Which biaxial strain in the (001) plane gives Al2Ru (I4/mmm) a maximum zone-centre phonon frequency without LO shift of 413.7 cm⁻¹ within 0.6 cm⁻¹? Calculations with MACE-MPA-0 in MACE 0.3.16 answer this. Only -1, -0.5, 0, +0.5 and +1 % can be used as settings for the runs.

At 0 %, the first calculation yields 418.9 cm⁻¹. This is too high, and one run does not show which way to go. A second run at -0.5 % gives 421.7 cm⁻¹.

The last two runs, joined by a straight line, point to about +0.93 %. At +1 %, the nearest setting available, the result is 413.5 cm⁻¹. This is within the tolerance, so the search ends after three runs.